At which biaxial strain in the (001) plane does the volume per atom of MgZn2 (C2/c) reach 16.055 Å³, within 0.020 Å³? Calculations with PET-OMAD-S in UPET 0.3.1 answer this. The choice of setting is limited to 0, +0.5, +1 and +1.5 %.

The first run is at 0 %. It gives 16.012 Å³. The result is too low. Recall that stretching a crystal usually gives it more volume. We therefore try +1 % and get 16.171 Å³. A straight line through the last two runs reaches the target at about +0.27 %. The nearest available setting is +0.5 %. It gives 16.092 Å³. The target 16.055 Å³ lies between the results for 0 % and +0.5 %. Neither result is within the tolerance. The closest is +0.5 %, with 16.092 Å³. A straight line between the two results reaches the target at about +0.27 %.